Screening crystals of space group R3m for a chosen maximum zone-centre phonon frequency without LO shift

The target is a maximum zone-centre phonon frequency without LO shift of 316.70 cm⁻¹, within 20.00 cm⁻¹. The candidates are 13 crystals of space group R3m. Each run uses PET-MAD-S 1.6 in UPET on one candidate.

Previous calculations provide the bulk modulus of all candidates. The table below lists them.

```
candidate	bulk modulus (GPa)
Al3Ga2SbAs4	64
SiSn3Pb	43
In5As2P2N	67
In5Sb3P2	49
Hf2Ti2C3N	229
GaIn6As7	56
ScAl2GaN4	238
In2CS	73
ZnSnBi2	37
Ga3InSb2P2	58
GaIn4As2N3	89
MgSnTeC	42
Cd2SnPb2Te5	42
```

Among crystals of space group R3m, a higher bulk modulus mostly goes with a higher maximum zone-centre phonon frequency without LO shift. The search uses this to pick candidates.

Al3Ga2SbAs4 is calculated first. It gives 381.30 cm⁻¹. The target is lower than this. A lower bulk modulus is needed. SiSn3Pb, with 43 GPa, yields 314.35 cm⁻¹. SiSn3Pb meets the target with 314.35 cm⁻¹. The search took two runs.